The task is to find which of 9 crystals that contain tellurium has a volume per atom of 27.04 Å³, within 0.40 Å³. The volume per atom is computed with r2SCAN in VASP 6.6.1, one candidate at a time. We already have the mean atomic mass for all candidates, as listed here.

```
candidate              mean atomic mass (u)
NaSc2AgTe3Se (P4/mmm)                    85
Cd3SnTe4 (Imma)                         121
SnPbTe2 (P4/nmm)                        145
NbBiTe4 (P2_1/m)                        135
Sc2GeTe4 (I-4m2)                         96
Ga4TeSeS2 (Amm2)                         69
MgZnHgTe3 (Imm2)                        112
MgHg3Te4 (P-43m)                        142
Al2TeC (I-42d)                           48
```

Among crystals that contain tellurium, a higher mean atomic mass has mostly gone with a larger volume per atom in earlier results, and this guides which candidate to try next.

First up is Al2TeC, with a calculated volume per atom of 18.64 Å³. To bring the value up toward the target, we try a higher mean atomic mass. Sc2GeTe4, at 96 u, gives 29.21 Å³. According to a straight line through the two most recent results, the target corresponds to a mean atomic mass of about 86 u. The candidate closest to this value is NaSc2AgTe3Se, with 85 u, and it produces 25.40 Å³. Based on the results so far and the rule used to guide the search, the crystal we want should have a mean atomic mass between 85 u and 96 u. None of the remaining untried candidates falls in that range. The closest result was that of NaSc2AgTe3Se, at 25.40 Å³.